Target: an ionisation energy of 5.01 eV, within 0.10 eV, among 10 films with (110) faces. Candidates were calculated one by one with PBE in GPAW. From earlier calculations, the candidates have the following band gaps:

| candidate | crystal structure | film | band gap (eV) |
|---|---|---|---|
| SrCa2BiP(110) | P4/mmm | 9.2 Å | 0.2 |
| CuBr(110) | zinc blende | 6.1 Å | 1.2 |
| ZnTe(110) | zinc blende | 8.7 Å | 1.8 |
| Na2ClF(110) | P4/mmm | 13.3 Å | 5.0 |
| LiH(110) | rock salt | 11.4 Å | 3.0 |
| Cd3Se2S(110) | Cmc2_1 | 8.5 Å | 1.6 |
| InAs(110) | – | 11 Å, As at the surface | 0.6 |
| ZnSe2(110) | Pa-3 | 6.7 Å | 0.7 |
| PbSe(110) | rock salt | 19.8 Å | 0.3 |
| HfSiO4(110) | I4_1/amd | 7.0 Å | 4.2 |

Among earlier results for films with (110) faces, those with a larger band gap mostly have a higher ionisation energy, which guides the choice here.

1. The first candidate is PbSe(110), with an ionisation energy of 4.47 eV.
2. Too low. A larger band gap should help, so CuBr(110) (1.2 eV) comes next, giving 5.21 eV.
3. A straight line through the last two results puts the target at a band gap of about 1.0 eV. Of those left, ZnSe2(110) comes nearest (0.7 eV), and it gives 5.08 eV.

So this is the one, and the search is complete after three runs.